# Search for a given elastic constant C44 among crystals of four elements

Which of 10 crystals of four elements has an elastic constant C44 of 80 GPa, within a tolerance of 3 GPa? To answer this, the elastic constant C44 is computed for each candidate in turn with SevenNet-l3i5 in SevenNet. Previous calculations have established the volume per atom of each candidate, and these values are summarized in the table.

| candidate | volume per atom (Å³) |
|---|---|
| AlFeBi2O6 (R3) | 12.12 |
| Mn3Ni3SbP2 (P-6) | 12.57 |
| TaMo2C2N (P-3m1) | 10.79 |
| AlAgPtIr (P4mm) | 15.49 |
| Mg4NbInO8 (I-4) | 14.17 |
| MgAl4CuO8 (F-43m) | 9.76 |
| ZrHfCrN3 (P3m1) | 10.82 |
| SrCaCu2Se4 (P4/mmm) | 23.18 |
| Ti3VCN3 (P4mm) | 9.58 |
| Ti2Al5Cu2Rh5 (P4mm) | 13.94 |

In crystals of four elements, a larger volume per atom has usually been associated with a lower elastic constant C44. This observation, limited to crystals of four elements, guides the order in which candidates are examined.

1. The initial candidate, MgAl4CuO8, gives a value of 101 GPa.
2. Because this value is above the target, the next calculation concerns Mn3Ni3SbP2, whose volume per atom is larger, at 12.57 Å³. It returns 53 GPa.
3. A linear estimate from the last two results puts the target near a volume per atom of 10.99 Å³. Of the candidates still available, ZrHfCrN3, at 10.82 Å³, is closest, and its calculation yields 82 GPa.

The result matches the target of 80 GPa, so this crystal is the one sought, found after three runs.